We look for the biaxial strain in the (110) plane at which SnO2 (rutile) has a volume per atom of 12.452 Å³. A deviation of up to 0.040 Å³ is accepted. Each run is an AM05 calculation with VASP 6.6.1. Only the settings -2, -1, 0, +1 and +2 % are available for runs.

We start at 0 %. The result is 12.243 Å³. The last result is too low. The relevant physics is that stretching a crystal usually gives it more volume. +1 % lies on the side this suggests. Its result is 12.441 Å³. The result falls within the tolerance. The search is done, with two runs in total.